The target is a volume per atom of 12.358 Å³ for SrTiO3 (cubic perovskite), with a tolerance of 0.020 Å³. The setting to be varied is the biaxial strain in the (111) plane. All runs use rigid-ion Morse in LAMMPS. The choice of setting is limited. A run can be made at -0.75, 0, +0.75 and +1.5 % only.

The first setting is 0 %. It gives 12.072 Å³. So far the result is too low. It is known that stretching a crystal usually gives it more volume. The search therefore moves to +0.75 %. The value there is 12.208 Å³. A straight line through the last two runs reaches the target at about +1.58 %. The nearest available setting is +1.5 %. It gives 12.345 Å³. This is within the tolerance. No further run is needed.